Tuning the volume per atom of Sb (R-3m) by pressure

At what pressure is the volume per atom of Sb (R-3m) equal to 29.222 Å³, within 0.040 Å³? PBEsol calculations in VASP give the answer. The search is limited to 0, 0.5, 1 and 1.5 GPa, as runs at other settings are not possible.

At 0 GPa the result is 29.866 Å³.

So far the result is too high. Because pressure lowers the volume per atom, the search moves to 0.5 GPa, which gives 29.545 Å³.

By a straight line through the last two points, the target lies at about 1.00 GPa. 1 GPa is the nearest setting and gives 29.248 Å³.

That result is close enough to 29.222 Å³. The search stops after three runs.